Question: which pressure brings the lattice parameter a of GaCuSe2 (I-42d) to 5.644 Å, within 0.005 Å? We use PET-OMat-S calculations in UPET to find out. Pick the setting from this list: 0, 1, 2, 3 and 4 GPa. Other values cannot be run.

At 0 GPa, the first run gives 5.676 Å.

So far the result is too high. We use a known fact here: pressure usually shortens the lattice parameters. This points to 2 GPa, which gives 5.620 Å.

A straight line through the last two points crosses the target near 1.1 GPa. The closest setting we can run is 1 GPa. It gives 5.647 Å.

This is close enough to 5.644 Å. We stop after three runs.